**Finding the share of Te replaced by S that gives MgTe (wurtzite) a desired longitudinal speed of sound**

Suppose we need the longitudinal speed of sound of MgTe (wurtzite) to be 3.63 km/s, within 0.09 km/s. Calculations with PET-OMAD-S in UPET 0.3.1 tell us which share of Te replaced by S achieves this. Calculations are available only at the following settings: 0, 25, 50, 75 and 100 %.

Starting at 25 %, the result is 3.91 km/s. The value is above the target, but a single run does not show the direction, so we try 75 % next and obtain 5.06 km/s. That moved away from the target. The next run is therefore on the other side, at 0 %, and gives 3.69 km/s. The result lies within the tolerance of the target value, so no further runs are needed.